Suppose we want the band gap of Mo4Se7S (Pm) to be 1.239 eV, give or take 0.010 eV. What strain along [100] under uniaxial stress is needed? Calculations with GLLB-SC, using GPAW, will tell us. These calculations start from crystal structures that had been relaxed with another method, namely r2SCAN+D3(BJ). Runs are possible at -2, -1, 0, +1 and +2 %, and at no other settings in between or beyond these.

The first run, at -1 %, gives 1.347 eV. We are above the target, and we cannot tell from one result which way to go. A run at -2 % gives 1.385 eV. Fitting a straight line to the last two runs puts the target at about +1.8 %. Running at the nearest available setting, +2 %, we obtain 1.156 eV. If we draw a straight line through the last two results, it meets the target at roughly +0.6 %. We therefore run at +1 %, the closest available setting, and get 1.238 eV. This is within the tolerance, so the search ends here.